Adjusting biaxial strain in the (111) plane to reach a chosen density in MgZnAl4O8 (F-43m)

Goal for MgZnAl4O8 (F-43m): find the biaxial strain in the (111) plane that gives a density of 4.017 g/cm³, to within 0.010 g/cm³. Runs are done in SevenNet 0.13.0 at the SevenNet-l3i5 level. Calculations are limited to -2, -1, 0, +1 and +2 %.

Run 1, at 0 %, yields 3.959 g/cm³. Current value too low. As stretching a crystal usually lowers its density, -1 % is the setting to try now. It gives 4.017 g/cm³. This meets the target of 4.017 g/cm³. Search ends.